Finding the biaxial strain in the (001) plane that gives Si5Ge3 (Pmm2) the wanted density

At what biaxial strain in the (001) plane does Si5Ge3 (Pmm2) reach a density of 3.51 g/cm³, within 0.01 g/cm³? To find out, I run calculations with Tersoff in LAMMPS. Runs are possible only at the following settings: 0, +1, +2 and +3 %.

The run at 0 % comes out at 3.55 g/cm³.

So far the result is too high. It is known that stretching a crystal usually lowers its density. That points to +2 % as the next setting, and it gives 3.47 g/cm³.

A straight line through the last two runs reaches the target at about +1.0 %. The nearest available setting is +1 %, which gives 3.51 g/cm³.

This lies within the tolerance of the target, so the search ends here.